**Screening crystals that contain nitrogen for a target band gap**

The question here is which of 11 crystals that contain nitrogen has a band gap of 3.787 eV, to within 0.100 eV. I calculated the band gap of the candidates one after another with B3LYP, using VASP 6.6.1. All calculations start from structures that I relaxed previously with LDA. The candidates and their known mean atomic masses are shown in the table below.

| candidate | structure | mean atomic mass (u) |
|---|---|---|
| Ge3N4 | P31c | 39.13 |
| HfSi5N8 | I-4 | 30.78 |
| Si2GeN4 | R3m | 26.40 |
| Si2GeN4 | P1 | 26.40 |
| ScGaInN3 | P2_1 | 45.25 |
| Hf2SiN4 | Pm | 63.01 |
| HfSi2N4 | R3m | 41.53 |
| AlGaInN3 | P2_1 | 42.26 |
| AlGa2N3 | P3m1 | 34.74 |
| Si3N4 | P31c | 20.04 |
| Sc2AlInN4 | Pmmm | 35.97 |

Among crystals that contain nitrogen, a higher mean atomic mass has in earlier calculations mostly gone together with a smaller band gap, and I relied on this to choose the next candidate. I began with AlGa2N3 and found a band gap of 4.286 eV. The value exceeds the target. I therefore chose a candidate with a higher mean atomic mass, namely Ge3N4 (39.13 u), and obtained 4.450 eV. With Ge3N4, the value went the wrong way, despite the rule of thumb. I conclude that the mean atomic mass is not all that counts, and I continued with the remaining candidates. Since the result is above the target, the next candidate was ScGaInN3, with a higher mean atomic mass of 45.25 u. This gave 3.879 eV. With this result inside the tolerance, I identified this crystal as the one sought.